We want to find the share of Cl replaced by I at which LiCl (rock salt) has a volume per atom of 18.9 Å³, give or take 0.4 Å³. To find it, we run PET-OMAD-S calculations in UPET. The available settings are limited to 0, 25, 50 and 75 %.

Starting at 0 %, the result is 16.2 Å³. The first run already used a setting at one end of the range, and its result came out too low. That leaves only the settings on one side, so the next run uses 50 %, which gives 21.5 Å³. The last two runs, joined by a straight line, put the target at roughly 25 %. At 25 %, the closest setting to that, the result is 19.1 Å³. That is within the tolerance, so the search ends here.